**Selection of a crystal by minimum direct gap from crystals of four elements**

Among 11 crystals of four elements, a crystal with a minimum direct gap of 5.1 eV, within 0.2 eV, was sought by calculating the minimum direct gap of one candidate after another with QSGW in VASP 6.6.1. Before the calculations, the structures were relaxed with HSE06. The candidates are listed below together with their known mean atomic masses.

```
candidate	mean atomic mass (u)
Ba2BiSbO6 (R-3)	70.14
KMg4As2P (P4/mmm)	39.64
GaInAsP (Pmm2)	72.61
Ba2HfTiO6 (P4/mmm)	59.70
SrZrAl2O6 (R32)	32.88
BaTiAl2O6 (R32)	33.52
CaZrAl2O6 (R32)	28.13
ZrAl2PbO6 (R32)	44.84
BaHfAl2O6 (R32)	46.58
Ba2TiSnO6 (Fm-3m)	53.72
BaZrAl2O6 (R32)	37.85
```

In earlier results for crystals of four elements, the minimum direct gap mostly falls as the mean atomic mass rises, and this relation guided which candidate came next. The initial candidate, SrZrAl2O6, has a calculated minimum direct gap of 6.4 eV. The value being too high, the search turns to ZrAl2PbO6, which has a higher mean atomic mass (44.84 u). Its calculated value is 5.2 eV. Its result meets the target of 5.1 eV within the tolerance, which identifies it as the crystal sought.